For TiAl2 (I4_1/amd), the goal is a volume per atom of 16.012 Å³, with a tolerance of 0.030 Å³. The setting to vary is the biaxial strain in the (001) plane, and each run is a PBEsol calculation in VASP. The available runs cover 0, +1, +2 and +3 % and nothing in between.

The search opens at 0 %, where the result is 15.558 Å³. The value so far is too low. Since stretching a crystal usually gives it more volume, the next setting to try is +2 %, which gives 15.993 Å³. This lies close enough to the target to end the search.